This memo records a search among 12 crystals of space group P-3m1 for a phonon-limited resistivity at 300 K of 15.0 μΩ cm within 1.0 μΩ cm, calculating one candidate at a time with PBEsol in the unnamed code.

For each candidate, Drude plasma energy is already available from earlier calculations:

\begin{tabular}{lr}
\hline
candidate & Drude plasma energy (eV) \\
\hline
CuAuGe2 & 7.70 \\
InAuPd2 & 5.94 \\
NbW2 & 7.79 \\
LaAl2Ge2 & 4.40 \\
Y3Mg2Sn & 2.49 \\
Al2Ni & 6.28 \\
TiAl2Ru3 & 4.55 \\
Lu3Sb2S & 3.57 \\
TaMoC2 & 4.96 \\
InAg2Au & 8.01 \\
Ti2Mo & 4.84 \\
TaMo2 & 7.70 \\
\hline
\end{tabular}

Among crystals of space group P-3m1, Drude plasma energy and phonon-limited resistivity at 300 K mostly move in opposite directions in earlier results: a higher Drude plasma energy goes with a lower phonon-limited resistivity at 300 K. The search uses this. TaMoC2 is calculated first. Its phonon-limited resistivity at 300 K is 37.8 μΩ cm. Since the value exceeds the target, CuAuGe2 is chosen next for its higher Drude plasma energy of 7.70 eV. Result: 16.0 μΩ cm. This is the crystal sought, and the search ends.